Solution: choosing the share of Al replaced by Sc that gives AlN (zinc blende) its wanted density

The task is to find the share of Al replaced by Sc at which AlN (zinc blende) has a density of 3.381 g/cm³, within 0.003 g/cm³. The runs use r2SCAN in the unnamed plane-wave code. At settings other than 0, 25, 50, 75 and 100 %, no runs are possible.

The first run, at 50 %, gives 3.357 g/cm³. Since the value is too low and a single run gives no direction, a second run follows at 25 %, with 3.317 g/cm³. Drawing a straight line through the last two results puts the target at about 65 %, so 75 % is run next and gives 3.380 g/cm³. The search therefore ends here, after three runs, with a result close enough to 3.381 g/cm³.